Runs in VASP 6.6.1 with OFR2 are used to find the share of Ge replaced by Si at which the volume per atom of NbCoGe (half-Heusler) comes to 14.617 Å³, to within 0.030 Å³. Runs are possible only at 0, 25, 50, 75 and 100 %.

At 50 %, the first calculation gives 14.731 Å³. Too high. The direction is not yet known, so a second run is made at 100 %. It gives 14.470 Å³. A straight line through the two latest points meets the target at roughly 72 %. Next is 75 %, the nearest available, giving 14.600 Å³. The result is within the tolerance. The search is complete after three runs.